The maximum zone-centre phonon frequency without LO shift across crystals that contain sulfur: a search for one value

We search 10 crystals that contain sulfur for a maximum zone-centre phonon frequency without LO shift of 396 cm⁻¹, within 7 cm⁻¹, calculating one candidate at a time with MACE-MPA-0+D3(BJ) in MACE. Previous calculations supply the mean nearest-neighbour distance for all candidates, which the table shows.

```
candidate   structure  mean nearest-neighbour distance (Å)
Cs2MgS2O6        R-3m                               1.8950
In4Se3S            Pm                               2.6124
Sn5Se2S8        P-3m1                               2.5957
ZrSn3S8          C2/m                               2.5707
Mg3Zn2CdS6       P3m1                               2.3916
Ga2In2Se3S       P3m1                               2.5342
ScAl2InS6          Cm                               2.3551
LuBiS2O        P4/nmm                               2.4447
ZrHfSeS3         P3m1                               2.5682
Al2SeS            R3m                               2.3820
```

For crystals that contain sulfur, earlier results link a larger mean nearest-neighbour distance to a lower maximum zone-centre phonon frequency without LO shift in most cases. We let this steer the search.

First we calculate ScAl2InS6, which gives a maximum zone-centre phonon frequency without LO shift of 428 cm⁻¹. The value is too high. Next comes Mg3Zn2CdS6, whose mean nearest-neighbour distance of 2.3916 Å is larger, and it gives 395 cm⁻¹. With this crystal the search is complete after two runs, since it is the one we are looking for.